The goal is the biaxial strain in the (001) plane that brings the strain normal to the plane of BaSn2PbO6 (Amm2) to −1.1 %, with a tolerance of 0.1 %. The runs use vdW-DF-C09 in SIESTA 5.4.2. Our setup supports runs at -1.6, -0.8, +0.8 and +1.6 % only.

The first run, at +0.8 %, gives −0.5 %. The current result is too high, and a crystal that is stretched in a plane usually gets thinner across it. The next run therefore uses +1.6 % and yields −1.0 %. The result matches the target of −1.1 % within the tolerance, and the search stops after two runs.